The goal is a band gap of 2.701 eV, with a tolerance of 0.100 eV. We go through 13 crystals that contain zinc one at a time and calculate the band gap with r2SCAN+D4 in VASP. Before these calculations, we relax all crystal structures with r2SCAN.

We already know the mean atomic mass of each candidate. The values follow.

| candidate | structure | mean atomic mass (u) |
|---|---|---|
| MgZnSe2 | R3m | 61.91 |
| ZnAg3 | P6_3/mmc | 97.25 |
| MgZnCd2Te4 | Amm2 | 103.11 |
| Zn6Bi3As | R-3m | 109.41 |
| Mg3Zn2CdSe6 | P3m1 | 65.83 |
| Mg5ZnO6 | P-6m2 | 23.57 |
| Zn3Se2S | P-3m1 | 64.36 |
| ZnCdO2 | I4_1/amd | 52.45 |
| Mg3Zn2CdTe6 | P3m1 | 90.14 |
| ZnS | zinc blende | 48.72 |
| Zn5Te3Se2 | Cm | 86.76 |
| Zn5Te2Se3 | Imm2 | 81.90 |
| ZnCd3Se4 | P2_1 | 89.81 |

For crystals that contain zinc, earlier results indicate that the mean atomic mass and the band gap mostly move in opposite directions. The search therefore picks candidates by their mean atomic mass.

For the first candidate, Zn5Te3Se2, the calculation yields a band gap of 1.589 eV. Since the value is too low, the next choice is MgZnSe2, with a lower mean atomic mass of 61.91 u. The calculation returns 2.239 eV. From a straight line through the two latest points, the target lies at a mean atomic mass of about 44.25 u. Among the rest, ZnS with 48.72 u is closest. It returns 2.719 eV. This meets the target of 2.701 eV, and the search stops after three runs.